Strain along a shortest lattice vector under uniaxial stress as a control on the mean nearest-neighbour distance of HfSeS (single layer)

At which strain along a shortest lattice vector under uniaxial stress does the mean nearest-neighbour distance of HfSeS (single layer) reach 2.5830 Å, within 0.0005 Å? I answer this question with calculations using PBE in CP2K 2026.2. Calculations are available only at the following settings: -1.6, -0.8, 0, +0.8 and +1.6 %.

The run at 0 %, with which I began, gives 2.5800 Å. It is known that stretching a crystal usually moves its atoms apart. With the current value too low, this points me towards +1.6 %, where the result is 2.5841 Å.

Drawing a straight line through the two most recent points, I expect the target at about +1.17 %. The nearest setting I can use is +0.8 %, giving 2.5827 Å. That is close enough to 2.5830 Å, and the search is complete.